Screening crystals of two elements by maximum atomic spin moment

The question is which of 12 crystals of two elements has a maximum atomic spin moment of 2.66 μB, within 0.08 μB. The maximum atomic spin moment is calculated with PBEsol in Quantum ESPRESSO 7.5, one candidate at a time. The geometries come from a prior relaxation with PBE. Earlier calculations already give the density of states near the Fermi level of every candidate. They are listed below.

| candidate | structure | DOS within 0.2 eV of the Fermi level (states/eV per atom) |
|---|---|---|
| FeCo3 | Cu3Au type | 1.043 |
| Mn3Pt | Cu3Au type | 1.249 |
| FeNi3 | Cu3Au type | 0.724 |
| Fe4Ni | I4/mmm | 0.961 |
| CoPt | P4/mmm | 1.165 |
| FeGe | P2_13 | 0.883 |
| CoCu | NiAs type | 1.007 |
| Fe5Ni3 | Cmmm | 0.796 |
| FePd3 | Cu3Au type | 0.818 |
| VPd3 | I4/mmm | 0.990 |
| CoPt | CsCl type | 1.727 |
| FeNi3 | P-6m2 | 1.209 |

For crystals of two elements, earlier results show a smaller maximum atomic spin moment mostly in those with a higher density of states near the Fermi level. The search follows this.

The search begins with CoPt (CsCl type), whose maximum atomic spin moment is 2.04 μB. The result is below the target, so I took Mn3Pt, with a lower density of states near the Fermi level of 1.249 states/eV per atom. It gives 0.65 μB. Contrary to expectation from density of states near the Fermi level, the result for Mn3Pt lies further from the target. The search continues with another candidate. Since the value is too low, the next choice is Fe5Ni3, whose density of states near the Fermi level is lower at 0.796 states/eV per atom. The result is 2.70 μB. That meets the target of 2.66 μB, and the search stops after three runs.